The aim is to find, among 12 crystals that contain gallium, one with a mean nearest-neighbour distance of 1.99 Å within 0.02 Å. Candidates are calculated one by one using MACE-MPA-0 in MACE. Below, the candidates are listed together with their mean atomic mass, which is known beforehand.

| candidate | structure | mean atomic mass (u) |
|---|---|---|
| Sc3GaN4 | P-6m2 | 32.58 |
| AlGaIn2AsN3 | P3m1 | 55.41 |
| MgAlGaO4 | Imma | 26.43 |
| Lu4AlGa3O12 | R3 | 56.40 |
| AlGa7P8 | P3m1 | 47.68 |
| GaInAs2 | P4/mmm | 83.60 |
| Mg3Zn3Al3GaO12 | Cm | 27.81 |
| Nb3Ga2Fe3C2 | P-4m2 | 60.97 |
| AlGaGeO5 | Pc | 31.17 |
| Ti6GaBSb | P-6 | 54.39 |
| ScGa2In3N6 | C2/m | 51.08 |
| Y2AlGaO6 | R-3 | 37.05 |

Earlier results for crystals that contain gallium show that those with a higher mean atomic mass mostly have a larger mean nearest-neighbour distance, and this guides the choice of the next candidate.

1. We begin with ScGa2In3N6, which gives 2.21 Å.
2. Since the value is too high, Y2AlGaO6 is tried next because of its lower mean atomic mass of 37.05 u. Its result is 1.98 Å.

The result for Y2AlGaO6, 1.98 Å, lies close enough to 1.99 Å, and the search ends after two runs.